The aim is to find the pressure at which SiC (zinc blende) has a density of 3.24 g/cm³, within 0.01 g/cm³. The density is calculated with r2SCAN in GPAW. The settings at which a run can be performed are 0, 5, 10 and 15 GPa, and no intermediate values are available.

The search starts at 0 GPa, which gives 3.20 g/cm³. 5 GPa is chosen next because the value so far is too low and pressure raises the density. It gives 3.27 g/cm³. The search stops here without success. 3.24 g/cm³ falls between the results for 0 GPa and 5 GPa, which are adjacent settings, and neither comes within the tolerance. The nearest value, 3.27 g/cm³, belongs to 5 GPa. Interpolating linearly gives about 2.9 GPa for the target.